# Setting the density of Zr4HfO10 (I4/m) through the biaxial strain in the (100) plane

This workflow searches for the biaxial strain in the (100) plane that brings the density of Zr4HfO10 (I4/m) to 6.898 g/cm³ (tolerance 0.007 g/cm³). Each run is a PBE calculation in the unnamed plane-wave code. Calculations can be carried out only at 0, +0.5, +1 and +1.5 %, so any answer is restricted to these settings.

The first run, at 0 %, gives 6.994 g/cm³. At this point the result is too high. It is known that stretching a crystal usually lowers its density, so the search moves to +0.5 %, obtaining 6.948 g/cm³. A linear estimate from the last two results puts the target at roughly +1.04 %, so the next run is at +1 %. It gives 6.902 g/cm³. The result is close enough to 6.898 g/cm³, and the search stops here after three runs.